### Finding a target minimum direct gap among crystals that contain sulfur

Goal: a minimum direct gap of 3.126 eV, within 0.060 eV. Candidates: 13 crystals that contain sulfur. Method: PBE0 in PySCF, one candidate per run. The structures used here come from an earlier relaxation with PBE+D3(BJ). We already have the mean atomic mass for all candidates. They are listed here.

| candidate | structure | mean atomic mass (u) |
|---|---|---|
| Ga4TeSe2S | P3m1 | 74.6 |
| SiSeS | P3m1 | 46.4 |
| MoSeS | P6_3mc | 69.0 |
| InS | P6_3/mmc | 73.4 |
| MoSeS | P-6m2 | 69.0 |
| ZrSeS | P3m1 | 67.4 |
| Ga4TeSeS2 | P3m1 | 68.7 |
| Sb2S3 | R-3m | 67.9 |
| ZrSnSeS3 | P3m1 | 64.2 |
| SnS2 | I-42d | 60.9 |
| SnS2 | CdI2 type | 60.9 |
| SnS2 | P6_3mc | 60.9 |
| SeS2 | C2 | 47.7 |

Earlier results for crystals that contain sulfur show that a higher mean atomic mass mostly goes with a smaller minimum direct gap. This guides the choice.

We start with MoSeS (P-6m2). The result is 1.972 eV. This is too low. So the next crystal should have a lower mean atomic mass. We take SeS2, with mean atomic mass 47.7 u. It gives 3.095 eV. This crystal meets the target of 3.126 eV. The search ends after two runs.